Calculations with r2SCAN in the unnamed plane-wave code were used to determine at which thickness of a film with (100) faces the surface energy of LaAgSO (P4/nmm) came to 0.963 J/m², within 0.002 J/m². Only the settings 4.1, 8.2, 12.3 and 16.4 Å were available for the runs.

The first value obtained, at 16.4 Å, was 0.967 J/m². At the outermost setting the value was too high. This left the settings on one side only, and of these 12.3 Å was taken next. It gave 0.963 J/m². This met the target within the tolerance, which concluded the search.